Tuning the lattice parameter c of MgIrAs2 (R3m) by pressure

The search concerns MgIrAs2 (R3m) and asks which pressure brings its lattice parameter c to 19.90 Å, within 0.03 Å. The answer is obtained from PBE calculations in VASP. Calculations are available only at 0, 1.5, 3, 4.5 and 6 GPa.

Initially, a run is made at 0 GPa. It returns 20.09 Å. Because pressure usually shortens the lattice parameters, a value that is too high points to 3 GPa as the next setting. This run gives 19.73 Å.

A straight line through the last two runs reaches the target at about 1.6 GPa. The nearest available setting lies at 1.5 GPa, where the result is 19.91 Å. This is within the tolerance of the target, and the search ends here.

The following table gives all runs in the order in which they were made.

| pressure (GPa) | c (Å) |
|---|---|
| 0 | 20.09 |
| 3 | 19.73 |
| 1.5 | 19.91 |